**MgF2 (rutile): adjusting strain along [100] under uniaxial stress to reach a required volume per atom**

At which strain along [100] under uniaxial stress does the volume per atom of MgF2 (rutile) reach 11.11 Å³, within 0.01 Å³? This is answered by calculations with SevenNet-0 in SevenNet 0.13.0. For this question, the available settings are -4.5, -3, -1.5 and 0 % only.

We begin at -3 %, which yields 11.17 Å³.

Result so far: too high. Physical basis for the next step: stretching a crystal usually gives it more volume. Next setting: -4.5 %, giving 11.11 Å³.

Since this value is within the tolerance, no further run is needed. In total, the search took two runs.